At which biaxial strain in the (010) plane does the mean nearest-neighbour distance of Zn2Cd4Te5Se (Pmm2) come to 2.716 Å, within 0.001 Å? We settle this by calculations with SevenNet-0+D3(BJ) in SevenNet. Calculations are available only at the following settings: 0, +0.8, +1.6 and +2.4 %.

The search opens with a run at 0 %, which gives 2.697 Å. The value so far is too low. Since stretching a crystal usually moves its atoms apart, the next setting to try is +1.6 %, which gives 2.709 Å. Drawing a straight line through the two most recent results, the target lies at roughly +2.53 %. At the nearest setting, +2.4 %, the result is 2.715 Å. Since this agrees with 2.716 Å within the tolerance, the search is complete after three runs.